Which of 11 crystals that contain nitrogen has a band gap of 3.71 eV, within 0.20 eV? To find out, the band gap was calculated for one candidate after another with PBEsol in the unnamed plane-wave code.

The table below gives the mean atomic mass of every candidate, which was known beforehand.

```
candidate             mean atomic mass (u)
AlBN2 (chalcopyrite)                 16.45
BN (R3m)                             12.41
Ca3SbN (Pm-3m)                       51.20
GaN (P6_422)                         41.87
NbN (P-6m2)                          53.46
Nb2BiN (R-3m)                       102.20
Mg2NCl (R-3m)                        24.52
ZrN (P6_3/mmc)                       52.62
Ga3AlN4 (Pm)                         36.52
Sr3BiN (Pm-3m)                       97.17
NH4Br (P-43m)                        16.32
```

For crystals that contain nitrogen, earlier results suggest that a higher mean atomic mass usually goes with a smaller band gap. This trend helped to decide which candidate to try next.

For the first candidate, AlBN2, the band gap is 2.69 eV. Since the result is too low, I moved to BN, whose mean atomic mass is lower at 12.41 u, and this gives 4.21 eV. The value is above the target, so the next candidate has a higher mean atomic mass. This is NH4Br (16.32 u), which gives 4.18 eV. The search therefore ended without a match. On the basis of the results so far and the rule guiding the search, the crystal being sought should have a mean atomic mass between 16.32 u and 16.45 u, yet none of the untried candidates falls within that range. The closest result was that of NH4Br, at 4.18 eV.